We want the pressure at which SiGeO4 (Cmmm) has a lattice parameter c of 2.8070 Å, to within 0.0008 Å. To find it we run rigid-ion Morse in LAMMPS 22 Jul 2025 at several settings. Calculations can be done at 0, 2, 4, 6 and 8 GPa, and at no other setting.

Starting point: 6 GPa, which gives 2.8110 Å. The current result is too high. It helps to recall that pressure usually shortens the lattice parameters. Following that, we moved to 8 GPa, with a result of 2.8067 Å.

This is within the tolerance, and the search is complete after two runs. By interpolation between the runs, 2.8070 Å exactly corresponds to about 7.86 GPa.